## WMoN2 (P-3m1): transverse strain controlled by strain along [0001] under uniaxial stress

To locate the strain along [0001] under uniaxial stress that brings the transverse strain of WMoN2 (P-3m1) to 0.254 % (tolerance 0.030 %), we carried out a series of PET-OMat-S calculations with UPET. Calculations are available only at the following settings: -1, -0.5, +0.5 and +1 %.

The first run, at -0.5 %, gives 0.116 %. It is known that a crystal that is stretched in one direction usually shrinks across it. As the value so far was too low, the search moved to -1 %, where the result was 0.260 %.

The tolerance is thus satisfied, and the search terminates after two runs. The exact target of 0.254 % corresponds, by interpolation between the runs, to about -0.979 %.